This entry determines, by calculations with r2SCAN in VASP, the biaxial strain in its plane that brings the film height of HfS2 (single layer) to 2.76 Å within 0.01 Å. Runs can be performed only at -1.5, 0, +1.5 and +3 %.

The search begins at 0 %, which gives 2.86 Å.

This is too high, and a single run cannot show which way to move, so a second run is made at +1.5 %. It gives 2.81 Å.

Drawing a straight line through the two latest results gives roughly +3.0 %. The run is made at +3 %, the nearest available, and returns 2.76 Å.

That result lies within the tolerance, and the search is complete.